Log: screening crystals that contain strontium by mean nearest-neighbour distance

I want to find which of 12 crystals that contain strontium has a mean nearest-neighbour distance of 2.06 Å, within 0.04 Å. I calculate the mean nearest-neighbour distance for one candidate at a time with PBEsol in Quantum ESPRESSO.

I list the known mean atomic mass of every candidate here:

| candidate | structure | mean atomic mass (u) |
|---|---|---|
| Sr3GeSe4 | Pm-3m | 81 |
| SrZnNF | P4/nmm | 47 |
| SrCaVO4 | I4mm | 35 |
| Sr2H3NO6 | P-62m | 24 |
| BaSrZrHfO6 | Pmmm | 59 |
| Sr3Li | Cu3Au type | 67 |
| SrLa2P2Cl2 | Cc | 71 |
| Sr4Cl7F | P-43m | 51 |
| BaSrTi2O6 | I4mm | 42 |
| SrCa3Zn2As4 | Amm2 | 64 |
| Sr2TiSnO6 | Fm-3m | 44 |
| BaSrBrN | P2/m | 80 |

From what I have seen before for crystals that contain strontium, the mean atomic mass and the mean nearest-neighbour distance tend to rise together. I pick candidates on that basis.

First run: BaSrZrHfO6, with a mean nearest-neighbour distance of 2.24 Å. Too high. I moved to Sr4Cl7F, whose mean atomic mass is lower (51 u), and got 2.91 Å. I expected Sr4Cl7F to come closer, but it moved away. The mean atomic mass does not tell the whole story. To bring the value down I chose Sr2H3NO6, whose mean atomic mass of 24 u is lower. Its result is 1.35 Å. A straight line through the last two results puts the target at a mean atomic mass of about 36 u. Among those left, SrCaVO4 comes nearest (35 u), and it gives 2.04 Å. Good enough: this crystal meets the target, and it took four runs.